Candidates among crystals of three elements with a prescribed density

Which of 9 crystals of three elements has a density of 3.67 g/cm³, within 0.20 g/cm³? The density is calculated for one candidate at a time, with PET-MAD-S 1.6 in UPET 0.3.1.

Below, the mean atomic mass, already known for every candidate, is listed.

| candidate | mean atomic mass (u) |
|---|---|
| TaNbSi2 (R-3m) | 83 |
| Sn4TeSe3 (R-3m) | 105 |
| ScHfH4 (R-3m) | 38 |
| TiTaMo2 (Heusler) | 105 |
| Ti3Bi4O12 (I4/mmm) | 62 |
| Sc5InN6 (P4/mmm) | 35 |
| HfTiO4 (F-43m) | 48 |
| Ga5Sb2As3 (Imm2) | 82 |
| IClO (R-3) | 59 |

For crystals of three elements, earlier results indicate that the mean atomic mass and the density mostly rise together. Candidates were therefore chosen on this basis. The calculation for the first candidate, HfTiO4, yields 2.99 g/cm³. The last value lies below the target. Moving to a higher mean atomic mass, IClO (59 u) is calculated, and 3.71 g/cm³ is obtained. The search ends with IClO, which gives 3.71 g/cm³. Two runs were needed.